## Finding a crystal with a given minimum direct gap among crystals of two elements

Using PySCF with LDA, the minimum direct gap was computed candidate by candidate to find which of 14 crystals of two elements comes to 1.1 eV within 0.2 eV. Before these calculations, the structures had been relaxed with PBE.

Below, the candidates are listed together with their mean atomic mass, which is known beforehand.

```
candidate     structure  mean atomic mass (u)
CuCl        zinc blende                  49.5
SiC2               P3m1                  17.4
SiO2              Fd-3m                  20.0
PbTe          rock salt                 167.4
CuBr        zinc blende                  71.7
AgBr        zinc blende                  93.9
HfO2             Pca2_1                  70.2
Na2S       antifluorite                  26.0
CdTe        zinc blende                 120.0
GeO2             rutile                  34.9
SiC            wurtzite                  20.0
AlSb        zinc blende                  74.4
CdS           NiAs type                  72.2
CaSe          rock salt                  59.5
```

The choice of candidates was guided by earlier results for crystals of two elements, in which those with a higher mean atomic mass mostly show a smaller minimum direct gap.

To begin, CaSe is taken, giving a minimum direct gap of 2.9 eV.

The value lies above the target. The search therefore moves to AgBr, whose mean atomic mass of 93.9 u is higher, and obtains 0.8 eV.

A straight line through the last two results puts the target at a mean atomic mass of about 89.0 u. Of the remaining candidates, AlSb comes nearest (74.4 u) and gives 1.3 eV.

Because this result lies within the tolerance, this crystal is the one sought, identified after three runs.